## A target formation energy among crystals of space group P2/m

Which of 15 crystals of space group P2/m has a formation energy of −1.29 eV/atom, within 0.07 eV/atom? We calculate the formation energy for one candidate at a time with PBEsol in VASP. Below, the candidates are listed with their known mean atomic mass.

| candidate | mean atomic mass (u) |
|---|---|
| IrMo3O8 | 50.7 |
| NiMo | 77.3 |
| Fe3Cu4Pd3Pt2 | 94.3 |
| Au3SnSb | 166.3 |
| YAl5N6 | 25.7 |
| Al8CoNi4Ag | 44.1 |
| Ti2TaNbW4 | 138.1 |
| MgBe5B4O12 | 13.8 |
| HfNb7N8 | 58.8 |
| Ti6CN5 | 30.8 |
| ZrCrAgS4 | 54.2 |
| Al3CuAg | 50.5 |
| Y2ScGaN4 | 43.6 |
| Sc2GaInN4 | 41.3 |
| ReW3 | 184.4 |

Among crystals of space group P2/m, a higher mean atomic mass has mostly gone with a higher formation energy in earlier results. The search uses this to choose candidates.

For ReW3, the first candidate, the calculation gives 0.06 eV/atom.

Since the value is above the target, the next choice is Fe3Cu4Pd3Pt2, whose mean atomic mass is lower at 94.3 u. The result is −0.04 eV/atom.

We need a lower value and therefore a lower mean atomic mass. The next candidate, MgBe5B4O12 (13.8 u), yields −2.45 eV/atom.

The last two results, joined by a straight line, point to a mean atomic mass near 52.5 u. Running ZrCrAgS4, whose mean atomic mass of 54.2 u is the nearest among those left, gives −0.93 eV/atom.

A straight line through the last two results puts the target at a mean atomic mass of about 44.6 u. Of those left, Al8CoNi4Ag comes nearest (44.1 u), and it gives −0.50 eV/atom.

Al8CoNi4Ag does not follow the rule of thumb: its result lies further from the target. Other factors besides the mean atomic mass matter, so we continue. Since the value is above the target, the next choice is YAl5N6, whose mean atomic mass is lower at 25.7 u. The result is −1.31 eV/atom.

With this result the target of −1.29 eV/atom is met, and the search among the crystals is complete.